## Among crystals of space group P-3m1, one with the right minimum direct gap

One by one, 11 crystals of space group P-3m1 can be calculated with r2SCAN in VASP. The question is which of them has a minimum direct gap of 4.4 eV, within 0.1 eV.

Earlier calculations supply one number per candidate, the formation energy:

| candidate | formation energy (eV/atom) |
|---|---|
| CaZn2N2 | -0.570 |
| La2O3 | -3.759 |
| Ba2CaZr3O9 | -3.582 |
| Ag3Bi2SbS6 | -0.276 |
| MgZn2N2 | -0.356 |
| SrCd2P2 | -0.739 |
| GaIn2N3 | 0.020 |
| SrZn2N2 | -0.458 |
| GaAu2BiO4 | -0.887 |
| Mg2ZnS3 | -1.335 |
| ScAl2InO6 | -3.101 |

Within crystals of space group P-3m1, earlier results link a higher formation energy to a smaller minimum direct gap in most cases. That link steers the choice.

The first candidate is SrCd2P2, with a minimum direct gap of 1.2 eV.

Since the result is too low, the search turns to La2O3, whose formation energy is lower at -3.759 eV/atom. Its result is 4.4 eV.

That matches the target of 4.4 eV within the tolerance, so the search ends with this crystal.